We have 11 crystals that contain silver and want the one whose density of states near the Fermi level is 0.287 states/eV per atom, give or take 0.030 states/eV per atom. Using LDA in Quantum ESPRESSO, we compute the density of states near the Fermi level candidate by candidate. Before these calculations, the crystal structures were relaxed with a different method, r2SCAN.

The mean atomic mass is already known for every candidate, as listed below.

| candidate | mean atomic mass (u) |
|---|---|
| TiCu2AgW (I4mm) | 93.3 |
| InAg2AuPd (R3m) | 126.8 |
| NiAgO2 (R-3m) | 49.6 |
| TiCu2AgMo (I4mm) | 75.8 |
| Cu7Ag (P-6m2) | 69.1 |
| In2AgAu2 (P-3m1) | 146.3 |
| TiAgRuW (P4mm) | 110.2 |
| CoAgSn2 (P-3m1) | 101.1 |
| TiTaCu2Ag (I4mm) | 92.8 |
| MgAg2Pb (P6_3/mmc) | 111.8 |
| Cu3AgPt2 (P3m1) | 114.8 |

The choice is guided by earlier results for crystals that contain silver, in which those with a higher mean atomic mass mostly have a lower density of states near the Fermi level.

The first candidate, TiCu2AgMo, comes out at 0.926 states/eV per atom.

Above the target, so we choose In2AgAu2, whose mean atomic mass of 146.3 u is higher, and obtain 0.270 states/eV per atom.

That is within the tolerance, so the search is over.